**Searching among crystals that contain aluminium for a target minimum direct gap**

Which of 10 crystals that contain aluminium has a minimum direct gap of 1.49 eV, within 0.10 eV? The minimum direct gap is calculated for one candidate at a time with PBEsol in VASP. All structures used here were relaxed beforehand with PBE.

As a guide, the known values of the mean atomic mass are listed below for each candidate.

```
candidate	mean atomic mass (u)
AlInS3 (R3c)	47.60
Al2GaInN4 (P3m1)	36.82
ScAlSb2 (R3m)	78.86
TaAlO4 (P-4m2)	45.32
AlInO3 (R32)	37.96
Al4SbAsP2 (Cm)	45.82
Al6BiSb5 (P-4m2)	81.64
Al2BN3 (P3m1)	17.80
LuSc3Al2Ga2O12 (R3)	34.76
NbAlFe2 (Heusler)	57.89
```

Earlier results for crystals that contain aluminium show a tendency for the minimum direct gap to be smaller when the mean atomic mass is higher. This is used to guide the selection.

The search begins with LuSc3Al2Ga2O12. Its minimum direct gap is 4.34 eV. Because this is too high, the search moves to Al6BiSb5, a crystal with a higher mean atomic mass of 81.64 u. Its result is 0.89 eV. A straight line through the last two results puts the target at a mean atomic mass of about 73.49 u. Of the crystals left, ScAlSb2 comes nearest, with 78.86 u, and gives 1.20 eV. The result lies below the target. Moving to a lower mean atomic mass, we calculate AlInS3 (mean atomic mass 47.60 u) and find 1.45 eV. This crystal matches the target of 1.49 eV within the tolerance and is the one that was looked for.